The goal is a minimum direct gap of 3.54 eV, within 0.01 eV, for CaH2CClO3 (C2/m). The setting to adjust is the biaxial strain in the (001) plane, and each run uses LDA in GPAW 26.7.0. The crystal structures were relaxed beforehand with r2SCAN, a different method from the one used for these values. You may choose from -2, -1, 0, +1 and +2 %, and no other settings are possible.

A first calculation at 0 % yields 3.60 eV. This is too high, and a single run does not show which way to go, so a second run is made at +2 %. It gives 3.67 eV. From a linear estimate based on the last two runs, the target lies near -1.7 %. The closest setting we can use is -2 %, giving 3.47 eV. The last two runs, joined by a straight line, point to about -0.6 %. At -1 %, the nearest setting available, the result is 3.54 eV. The target of 3.54 eV is now met within the tolerance, and the search is complete.